## Selection of a crystal from crystals that contain platinum by its mean nearest-neighbour distance

Which of 8 crystals that contain platinum has a mean nearest-neighbour distance of 2.572 Å, within 0.010 Å? The mean nearest-neighbour distance is calculated for one candidate at a time, with PET-OMat-S+D3(BJ) in UPET.

For all candidates, the mean atomic mass is known beforehand. The values are listed below.

```
candidate              mean atomic mass (u)
ZrPt3S8 (P-3m1)                       77.75
TiPtGe (half-Heusler)                105.19
CsPt2Se3 (R-3m)                      126.66
CsPt2Te3 (R-3m)                      150.98
ZrPtS4 (C2/m)                         69.09
Ti2GaPt2Sb (I-42d)                   112.90
Rb2PtTe2 (Immm)                      124.24
PtSO (R3m)                            81.05
```

For crystals that contain platinum, earlier results indicate that the mean atomic mass and the mean nearest-neighbour distance mostly rise together. Candidates were therefore chosen on this basis.

First, Rb2PtTe2 is calculated, giving a mean nearest-neighbour distance of 3.040 Å. With the result too high, ZrPtS4 is taken next, as its mean atomic mass of 69.09 u is lower. It gives 2.448 Å. A straight line through the last two results puts the target at a mean atomic mass of about 80.64 u. Of the remaining candidates, PtSO comes closest with 81.05 u, and it gives 2.207 Å. Contrary to the rule of thumb, PtSO lies further from the target. The mean atomic mass alone therefore does not decide the result, and the search goes on. Since the value is too low, a candidate with a higher mean atomic mass is chosen. Ti2GaPt2Sb (112.90 u) gives 2.574 Å. The target 2.572 Å is thereby met, so this crystal was taken as the one looked for.